At which thickness of a film with (110) faces does ZnSe (zinc blende) attain an electron affinity of 3.519 eV, to within 0.009 eV? This was determined from revPBE+D3(BJ) calculations performed with VASP 6.6.1. Structural relaxation had been carried out beforehand using PBEsol. Calculations are available only at the following settings: 6, 8, 10 and 12 Å.

The first setting, 12 Å, gives a value of 3.664 eV. Since the initial calculation was performed at the extreme setting and already exceeded the target, the search could continue in one direction only. The setting 8 Å was examined next and yielded 3.522 eV. The result is within the tolerance, so no further runs were required.